The aim is to find the thickness of a film with (010) faces at which the band gap of Ge2TeS (Cm) reaches 0.91 eV, within 0.01 eV. Calculations with PBEsol in Quantum ESPRESSO are used to answer this. The calculations used crystal structures that had been relaxed beforehand with PBE. The choice is limited to 4, 8.1, 12.1 and 16.1 Å, because runs were possible only at these settings.

We start at 12.1 Å, which gives 0.89 eV. The value is too low. Since a single run does not show the direction, a second run follows at 4 Å, giving 1.02 eV.

With the target between the values at 4 Å and 12.1 Å, the next setting is 8.1 Å, which gives 0.91 eV. The run at 8.1 Å gives 0.91 eV, which meets the target of 0.91 eV. In total, three runs were needed.

The table below lists all runs described above, in the order in which they were made.

```
thickness (Å)  band gap (eV)
12.1                    0.89
4                       1.02
8.1                     0.91
```